The task is to find which of 9 crystals that contain hafnium has a volume per atom of 16.4 Å³, within 0.4 Å³. The volume per atom is calculated for one candidate at a time with PBE in VASP. The table below gives the known mean atomic mass of every candidate.

```
candidate           mean atomic mass (u)
Zr2HfTiN4 (P4/mmm)                  58.1
HfCrWC3 (P3m1)                      75.1
HfSnSe4 (Imma)                     102.2
Hf2TiSe6 (Immm)                     97.6
Hf2Au (I4/mmm)                     184.7
Hf13Cr6Fe7 (R-3m)                  116.3
HfWC2 (P3m1)                        96.6
ZrHfO4 (I-4m2)                      55.6
ZrHfNiP (Pm)                        89.8
```

Among crystals that contain hafnium, a higher mean atomic mass has in earlier results mostly gone with a larger volume per atom, and the choice is made accordingly.

1. The first candidate is Hf2TiSe6, with a calculated volume per atom of 22.7 Å³.
2. This is above the target, so a crystal with a lower mean atomic mass is taken next: ZrHfO4, with a mean atomic mass of 55.6 u. It gives 14.4 Å³.
3. A straight line through the last two results places the target at a mean atomic mass of about 65.7 u. Of the remaining candidates, Zr2HfTiN4 comes closest, at 58.1 u, and gives 11.5 Å³.
4. Contrary to expectation from the mean atomic mass, the result for Zr2HfTiN4 is further from the target. The search proceeds with the remaining candidates. As the result lies below the target, ZrHfNiP is chosen next for its higher mean atomic mass of 89.8 u. It yields 16.5 Å³.

This lies within the tolerance, which identifies this crystal as the one sought.